This experiment searches 14 films with (11-20) faces that contain selenium for a minimum direct gap of 2.29 eV, allowing 0.08 eV either way. Each candidate is calculated separately with r2SCAN, using VASP.

Before the search starts, the mean nearest-neighbour distance of the candidates is already available from earlier calculations. The values are collected here.

| candidate | crystal structure | film | mean nearest-neighbour distance (Å) |
|---|---|---|---|
| MgCd2Te2Se(11-20) | P3m1 | 4.5 Å | 2.6448 |
| MgHgSe2(11-20) | R3m | 10.7 Å | 2.5630 |
| Zn3SeS2(11-20) | P3m1 | 5.8 Å | 2.2971 |
| Cd2SeS(11-20) | P3m1 | 4.2 Å | 2.5002 |
| ZnCdSe2(11-20) | R3m | 6.2 Å | 2.4604 |
| ZnHgSeS(11-20) | P3m1 | 6.1 Å | 2.3620 |
| GeSnTeSe(11-20) | R3m | 4.2 Å | 2.6750 |
| CdSe(11-20) | wurtzite | 6.4 Å | 2.6048 |
| MgBeSe2(11-20) | P3m1 | 5.8 Å | 2.2677 |
| Sn2Pb3Se4S(11-20) | R3m | 4.2 Å | 2.7519 |
| MgSe(11-20) | wurtzite | 6.3 Å | 2.5120 |
| MgPbSeS(11-20) | P-6m2 | 7.9 Å | 2.6424 |
| ZnHgSe2(11-20) | P3m1 | 6.2 Å | 2.4618 |
| Hg2TeSe(11-20) | R3m | 6.9 Å | 2.6798 |

Among films with (11-20) faces that contain selenium, a larger mean nearest-neighbour distance has mostly gone together with a smaller minimum direct gap in earlier results. The search uses this as a guide.

ZnHgSe2(11-20) is calculated first, and its minimum direct gap is 1.82 eV. The value is too low. We move to a smaller mean nearest-neighbour distance and take ZnHgSeS(11-20) (2.3620 Å), which gives 1.99 eV. Since the value is too low, the next crystal should have a smaller mean nearest-neighbour distance. The choice is Zn3SeS2(11-20), at 2.2971 Å, and it yields 2.79 eV. The search is concluded at this step. Given the rule that guided it and the values obtained, the mean nearest-neighbour distance sought lies between 2.2971 Å and 2.3620 Å. Among the candidates that have not been tried, there is none in this range. For comparison, the closest result was that of ZnHgSeS(11-20), at 1.99 eV, after three runs in total.